Adjustment of biaxial strain in the (001) plane to reach a specified strain normal to the plane for Pd2Pt2Si3Ge (Pm)

The biaxial strain in the (001) plane at which the strain normal to the plane of Pd2Pt2Si3Ge (Pm) reaches 1.090 %, within 0.200 %, is determined from PBEsol calculations performed with VASP. Only the settings -2, -1, +1 and +2 % were accessible to the calculations.

The search is started at -2 %, where 2.115 % is obtained.

+1 % was tried next, because the value so far was too high and a crystal that is stretched in a plane usually gets thinner across it. It gave -1.010 %.

From a straight line through the two most recent results, the target is expected at about -1.0 %. At -1 %, the nearest available setting, 1.042 % is obtained.

The tolerance is therefore satisfied, and the search was completed after three runs.